Which share of Cd replaced by Zn gives CdTe (zinc blende) a mean nearest-neighbour distance of 2.690 Å? We accept any result within 0.009 Å. To find out, we run PBEsol calculations in Quantum ESPRESSO 7.5. Only the following settings can be chosen for a run: 0, 25, 50, 75 and 100 %.

At 75 %, the first calculation yields 2.660 Å. We are too low. A single run cannot show the right direction. The second run, at 100 %, gives 2.628 Å.

A straight line through the two latest points crosses the target at roughly 52 %. So we go to 50 %, the nearest setting. This gives 2.686 Å. We have hit the target within the tolerance. The search is over.

The next table repeats each run from the steps above. The rows follow the order of the runs.

| share replaced (%) | mean nearest-neighbour distance (Å) |
|---|---|
| 75 | 2.660 |
| 100 | 2.628 |
| 50 | 2.686 |